To find which of 9 crystals with the antifluorite structure reaches a density of 13.1 g/cm³ (within 0.4 g/cm³), candidates were run one by one with RPBE in SIESTA.

Already available for all candidates is the mean atomic mass, shown below.

```
candidate,mean atomic mass (u)
Mg2Si,25.6
Ca2Si,36.1
Co2Si,48.7
Ta2Co,140.3
Ga2Pt,111.5
V2Co,53.6
Ga2Au,112.1
Al2Pt,83.0
Hf2Co,138.6
```

As earlier results for crystals with the antifluorite structure show, a higher mean atomic mass usually means a higher density. Candidates are chosen with this in mind.

Run 1: Al2Pt, with 7.7 g/cm³. The value is below target. A higher mean atomic mass should help, so Ta2Co (mean atomic mass 140.3 u) was run next and gives 13.1 g/cm³. Target of 13.1 g/cm³ met. This crystal is the one the search was after.